The aim is to find, among 9 crystals of space group Imm2, one with a minimum direct gap of 1.58 eV, within 0.05 eV. Candidates are calculated one after another with PBE in VASP 6.6.1.

The table below gives the volume per atom of every candidate, taken from earlier calculations.

| candidate | volume per atom (Å³) |
|---|---|
| Zr3Hf3N8 | 13.518 |
| Cd3Te2Se | 33.991 |
| BaAl2SnO6 | 11.467 |
| Sc4GaIn2N7 | 11.764 |
| InAsTeS2 | 31.483 |
| NaLaTi2O6 | 11.790 |
| Zn3SO2 | 14.609 |
| LuYGaN3 | 12.842 |
| Na2Bi2SO3 | 20.623 |

Among crystals of space group Imm2, a larger volume per atom mostly goes with a smaller minimum direct gap, according to earlier results. The search uses this as a guide. First comes InAsTeS2, with a minimum direct gap of 0.27 eV. That is too low, so the next candidate has a smaller volume per atom: LuYGaN3, with 12.842 Å³. It gives 1.54 eV. This crystal meets the target, which ends the search after two runs.